### A target band gap among crystals of 5 elements

Among 10 crystals of 5 elements I want to find one with a band gap of 3.313 eV, within 0.100 eV. The band gap is computed with PBE in VASP for one candidate after another.

Earlier calculations give me the mean nearest-neighbour distance for each candidate, as follows.

| candidate | mean nearest-neighbour distance (Å) |
|---|---|
| SrCaTiRuO6 (P4mm) | 2.10 |
| NaLi2ZrCuSe4 (P-42m) | 2.60 |
| NaLi2HfCuSe4 (P-42m) | 2.59 |
| In2Cu2TeSe2S (C2) | 2.44 |
| Li4Ti2SiGeO10 (P-4m2) | 1.80 |
| Li4TaNb3Ge4O20 (Pm) | 1.81 |
| Sr2Pd4BiAs2P (P4mm) | 2.71 |
| Sn2Pb2TeSeS2 (Pmm2) | 2.90 |
| KNaTaNbO6 (Pmmm) | 2.16 |
| MgSnPb4Se5S (Pm) | 2.90 |

Among crystals of 5 elements, a larger mean nearest-neighbour distance has mostly gone with a smaller band gap in earlier results, so I let that steer the search.

My first choice is KNaTaNbO6, with a result of 1.837 eV.

Too low, then. I move to Li4Ti2SiGeO10, whose mean nearest-neighbour distance is smaller at 1.80 Å, and get 3.364 eV.

That meets the target 3.313 eV within the tolerance, so the search ends with this crystal.